Among 10 crystals that contain magnesium, I search for a minimum direct gap of 2.418 eV within 0.100 eV, using PBEsol0 in the unnamed plane-wave code for one candidate after another. The geometries used here had been relaxed with PBEsol in advance.

The mean atomic mass of each candidate is already known and is listed below.

| candidate | mean atomic mass (u) |
|---|---|
| MgCr2O4 (I4_1/amd) | 27.5 |
| Mg3ZnO4 (Cmmm) | 25.3 |
| MgZn4O5 (R3m) | 36.6 |
| Mg3ZnO4 (Pm-3m) | 25.3 |
| Mg3ZnO4 (R-3m) | 25.3 |
| Mg3ZnO4 (P4/mmm) | 25.3 |
| Mg2HfTiO6 (Fm-3m) | 37.1 |
| Mg3CdTe4 (P-4m2) | 87.0 |
| Mg3Sb2 (P-3m1) | 63.3 |
| Mg2SeS (P3m1) | 39.9 |

I chose candidates with this in mind: among crystals that contain magnesium, earlier results show that the minimum direct gap is mostly smaller where the mean atomic mass is higher. I start with MgZn4O5, whose minimum direct gap comes out at 3.312 eV. That is too high, so I take a crystal with a higher mean atomic mass next: Mg2SeS, with 39.9 u. It gives 4.421 eV. Contrary to the rule of thumb, Mg2SeS took the value further from the target. The mean atomic mass clearly does not decide everything, and I go on. Since the value is above the target, I choose Mg3Sb2, whose mean atomic mass is higher at 63.3 u. Its result is 2.357 eV. This crystal meets the target of 2.418 eV, which ends the search.